The question is which thickness of a film with (110) faces brings the electron affinity of H4BrN (P-43m) to 1.13 eV, within 0.01 eV. Calculations with PBE0@PBE in GPAW answer it. The structures were relaxed beforehand with r2SCAN. Runs are possible only at 5.6, 8.4, 11.2 and 14 Å.

Run one is at 11.2 Å. It gives 1.17 eV. That is too high. The direction is not yet clear, so a second run follows at 5.6 Å. It gives 1.24 eV. The step increased the distance to the target. The search reverses to 14 Å, which gives 1.13 eV. This meets the target of 1.13 eV within the tolerance. The search stops after three runs.